### Biaxial strain in the (0001) plane as a means to set the mean nearest-neighbour distance of Fe3Cu3Se5S (P3m1)

The target is a mean nearest-neighbour distance of 2.349 Å ± 0.001 Å for Fe3Cu3Se5S (P3m1). The required biaxial strain in the (0001) plane is found from rev-vdW-DF2 runs in VASP. Calculations are available only at 0, +1, +2 and +3 %.

Starting at 0 % gives 2.333 Å. The result so far is too low. Given that stretching a crystal usually moves its atoms apart, +2 % is run next and yields 2.349 Å. This meets the target of 2.349 Å within tolerance, ending the search after two runs.